Finding the biaxial strain in the (100) plane that gives Si14GePb (P-42m) a chosen strain normal to the plane

I tried to determine the biaxial strain in the (100) plane at which Si14GePb (P-42m) reaches a strain normal to the plane of -0.748 %, allowing a deviation of 0.200 %. All runs were done with PET-MAD-S 1.6 in UPET 0.3.1. I could only run the calculations at -2, -1, +1 and +2 %.

For a starting point I chose -2 %. This gave 1.772 %. The value so far was too high. Since a crystal that is stretched in a plane usually gets thinner across it, I moved to +1 %, which gave -0.849 %. I reached the target at +1 % with a value of -0.849 %, after two runs.